## Finding the share of Al replaced by In that gives AlNi (CsCl type) its target lattice parameter c

This memo tracks a search: for AlNi (CsCl type), what share of Al replaced by In brings the lattice parameter c to 5.316 Å within 0.020 Å? Each run uses PET-OMAD-S in UPET 0.3.1. Keep in mind that the calculations can only be done at 0, 33.3, 66.7 and 100 %.

We start at 0 % and get 4.959 Å.

Run one was already at the end of the range, and the value was too low. That leaves one direction to go, so the next run used 66.7 %. Result: 5.306 Å.

That result is within the tolerance, which wraps up the search after two runs.